Looking for a crystal with a chosen band gap among crystals that contain cadmium

My aim was to find a crystal among 13 crystals that contain cadmium with a band gap of 1.26 eV, allowing a deviation of 0.09 eV. Each candidate was calculated separately with PBE+D3 in VASP 6.6.1.

I started from earlier calculations of the mean nearest-neighbour distance, which I collected for all candidates in this table:

```
candidate    structure  mean nearest-neighbour distance (Å)
CdS             P6_3mc                                 2.54
Ca4Li2ZnCd        R-3m                                 3.23
CdSe          wurtzite                                 2.65
ZnCd2Hg2S5        Imm2                                 2.48
ZnCd3S4          P-43m                                 2.42
CdCu              P4mm                                 2.65
Cd3Cl4F2        I4/mmm                                 2.36
ZnCd3Te4         P-43m                                 2.73
Ca4Li2CdAg        R-3m                                 3.26
Sr2CdP2           Ibam                                 2.82
Cd2TeSe           P3m1                                 2.70
ZnCd3Se4         P-43m                                 2.54
Cd3Br2Cl2F2       Fmmm                                 2.40
```

My choice was guided by a trend in earlier results for crystals that contain cadmium: those with a larger mean nearest-neighbour distance mostly have a smaller band gap.

1. I began the search with ZnCd3Se4 and obtained 0.70 eV.
2. Because the result was too low, I looked for a smaller mean nearest-neighbour distance and chose Cd3Cl4F2 at 2.36 Å. I got 2.48 eV.
3. From a linear estimate based on the last two results, the target should lie near a mean nearest-neighbour distance of 2.48 Å. The closest remaining candidate was ZnCd2Hg2S5, at 2.48 Å, which gave 0.50 eV.
4. A straight line through the last two results puts the target at a mean nearest-neighbour distance of about 2.43 Å. Of the candidates left, ZnCd3S4 (2.42 Å) comes nearest, and it gave 1.30 eV.

This crystal matches the target of 1.26 eV within the tolerance, which ended my search.